## Which of the crystals that contain indium has the wanted maximum zone-centre phonon frequency without LO shift

This entry searches 15 crystals that contain indium for one whose maximum zone-centre phonon frequency without LO shift is 450.13 cm⁻¹ to within 20.00 cm⁻¹. Candidates are calculated one after another with PET-MAD-S 1.6, using UPET. Earlier calculations have already provided the bulk modulus of every candidate, summarised in the table that follows.

| candidate | structure | bulk modulus (GPa) |
|---|---|---|
| Y2ScInN4 | R3m | 166.2 |
| TiInRu2 | P4/mmm | 172.2 |
| Ga2InHg3C3 | P-62m | 84.6 |
| AlGa2In3N6 | Cm | 165.1 |
| Al3Ga2InSb6 | Cm | 48.4 |
| In4Cu | Ccce | 39.7 |
| ScAl2InN4 | P2/m | 226.5 |
| AlGaInSb3 | I4mm | 53.4 |
| In2AsP | Pca2_1 | 59.1 |
| GaInAsN | Pm | 88.5 |
| AlIn2As2N | I-4m2 | 79.3 |
| InTl3C3 | P-6m2 | 68.3 |
| Al2GaIn2Sb5 | R3m | 46.7 |
| Ga5InAs2N4 | P3m1 | 80.3 |
| Ga3InSb4 | P-4m2 | 46.1 |

For crystals that contain indium, earlier calculations indicate that where the bulk modulus is higher, the maximum zone-centre phonon frequency without LO shift is mostly higher as well. This trend steers the search.

First to be calculated is Ga5InAs2N4, which comes out at 662.95 cm⁻¹. The value is too high, which points to a lower bulk modulus. The next choice, In4Cu at 39.7 GPa, yields 182.01 cm⁻¹. A linear estimate through the previous two points places the target at a bulk modulus near 62.3 GPa. Of the untried candidates, In2AsP with 59.1 GPa lies closest and comes out at 312.83 cm⁻¹. By a linear estimate from the last two results, the target corresponds to a bulk modulus near 79.5 GPa. The closest remaining candidate is AlIn2As2N (79.3 GPa), which yields 438.71 cm⁻¹. The value is close enough to the target of 450.13 cm⁻¹, so the search ends with this crystal.